The task is to find the biaxial strain in the (001) plane that brings the density of AlN (rock salt) to 4.07 g/cm³ within 0.01 g/cm³. I use PBE in Quantum ESPRESSO 7.5 for each run. For the calculations, I am limited to -3, -2, -1 and 0 %.

My first calculation is at 0 %, and the result is 4.02 g/cm³. The result is too low. I know that stretching a crystal usually lowers its density, so the next setting is -1 %. It gives 4.07 g/cm³. With this I have met the target of 4.07 g/cm³ after two runs.